At which biaxial strain in the (0001) plane does the mean nearest-neighbour distance of TaNbV3Mn (R3m) reach 2.5675 Å, within 0.0009 Å? To answer this I ran calculations with PET-MAD-S 1.6 in UPET. The calculations can only be carried out at -2, -1, 0, +1 and +2 %, so the answer is limited to these settings.

The calculation at 0 %, the first of the series, gave 2.5725 Å. This value is too high. As one run does not show which way to go, I tried -2 % next, which gave 2.5898 Å.

Drawing a straight line through the last two results, one arrives at about +0.6 %. The closest setting available is +1 %, and it gave 2.5678 Å. As this is within the tolerance, no further runs were needed. The search took three runs in total.

The following table summarises each run in turn, from first to last.

| strain (%) | mean nearest-neighbour distance (Å) |
|---|---|
| 0 | 2.5725 |
| -2 | 2.5898 |
| 1 | 2.5678 |